# Matching a wanted transverse speed of sound within crystals of space group P2/m: a computational search

Using UPET with PET-MAD-S 1.6, we calculate the transverse speed of sound of 11 crystals of space group P2/m, one at a time, until one reaches 4.139 km/s within 0.100 km/s.

Earlier calculations give the mean nearest-neighbour distance of each candidate, listed below.

```
candidate   mean nearest-neighbour distance (Å)
Au2PdPt                                   2.828
HfTiRu2O8                                 1.983
Ta2NbWO8                                  1.996
Ti4Si3Ge                                  2.604
LuScF6                                    2.134
YSc4InN6                                  2.267
VW2MoSi8                                  2.552
TaRe2Mo                                   2.713
Na2LiBi3S6                                2.720
Pb2SeS                                    3.021
Y2ScGaN4                                  2.264
```

In earlier results for crystals of space group P2/m, candidates with a larger mean nearest-neighbour distance were mostly those with a lower transverse speed of sound. This informs which one we try next.

Starting with Na2LiBi3S6, we obtain a transverse speed of sound of 2.496 km/s. Since the value falls short, we try Y2ScGaN4, whose mean nearest-neighbour distance is smaller at 2.264 Å. It gives 4.103 km/s. This crystal is the one we were looking for, and the search ends here after two runs.